# Finding a crystal with a given density among crystals that contain magnesium

We have 14 crystals that contain magnesium. We want one with a density of 4.792 g/cm³, give or take 0.200 g/cm³. Each candidate is calculated separately with PET-OMat-S in UPET 0.3.1.

The mean atomic mass is available for all candidates. Here are the values:

| candidate | mean atomic mass (u) |
|---|---|
| MgS (NiAs type) | 28.18 |
| Li2MgSiGe2 (R3m) | 35.26 |
| MgMnTe2 (R3m) | 83.61 |
| MgSn (rock salt) | 71.51 |
| Mg6Zn2AlN (P4/mmm) | 31.76 |
| SrMg2BiSb (P3m1) | 93.39 |
| MgHf (R-3m) | 101.40 |
| Mg4HgTe5 (I-4) | 93.58 |
| Ba2Mg3ZrHfCo2 (Pm) | 81.68 |
| CsMgF3 (cubic perovskite) | 42.84 |
| MgZn2Ag (Heusler) | 65.73 |
| MgMn2Al4Ni (Pmmm) | 37.60 |
| MgZn2Pb3Te6 (P3m1) | 128.52 |
| MgMnO2 (P3m1) | 27.81 |

Earlier results give us a hint for crystals that contain magnesium. Those with a higher mean atomic mass mostly have a higher density as well. We let this guide the choice.

We start with MgHf. The result is 7.622 g/cm³.

The result is too high, so the next mean atomic mass should be lower. MgMn2Al4Ni has 37.60 u. It gives 4.436 g/cm³.

Draw a straight line through the last two results. It puts the target at a mean atomic mass of about 44.73 u. Of the crystals left, CsMgF3 comes nearest, at 42.84 u. It gives 4.619 g/cm³.

That result falls inside the tolerance. The search ends here with this crystal, after three runs.